To find a crystal with a shear modulus of 39 GPa within 5 GPa among 9 crystals of two elements, candidates are calculated one after another with PBE in the unnamed code.

The table below lists the volume per atom of every candidate, taken from earlier calculations.

```
candidate	volume per atom (Å³)
TaW3 (R-3m)	16.5
TaGe2 (P6_222)	16.4
TaAs (I4_1md)	17.6
SrCa5 (C2/m)	44.1
CdS (P6_3mc)	26.0
NbP (rock salt)	16.3
YPb3 (Cu3Au type)	29.4
FePd3 (Pmmm)	14.7
OsS2 (Pa-3)	15.1
```

Within crystals of two elements, those with a larger volume per atom have mostly shown a lower shear modulus in earlier results, and the selection follows this rule.

The first candidate is TaW3, with a shear modulus of 123 GPa.

The value is too high, which points to a larger volume per atom. The next candidate, YPb3 at 29.4 Å³, gives 10 GPa.

Joining the last two points by a straight line gives about 26.1 Å³ as the volume per atom for the target. Among those left, CdS at 26.0 Å³ is nearest, with a result of 17 GPa.

Since the result falls short of the target, the next choice is TaAs, whose volume per atom of 17.6 Å³ is smaller. It yields 100 GPa.

At this point the search is closed without a result. Its guiding rule and the values obtained so far require volume per atom between 17.6 Å³ and 26.0 Å³. The untried candidates all lie outside this window. The nearest computed value was CdS's, at 17 GPa.